Calculations (rVV10, the unnamed code) are used to find at which pressure the lattice parameter c of AlB3N4 (R3m) equals 39.004 Å, to within 0.080 Å. The available settings are limited to 0, 0.5, 1 and 1.5 GPa.

The search begins at 1.5 GPa, which gives 37.418 Å. Result so far: too low. It is known that pressure usually shortens the lattice parameters. Accordingly, 0.5 GPa was run next and gave 38.430 Å. By a straight line through the two latest results, the target lies at about −0.07 GPa. The run at 0 GPa, nearest to it, gives 39.020 Å. The value is within the tolerance, and the search was stopped here, after three runs.

The runs described above are tabulated below in order of execution.

```
pressure (GPa)	c (Å)
1.5	37.418
0.5	38.430
0	39.020
```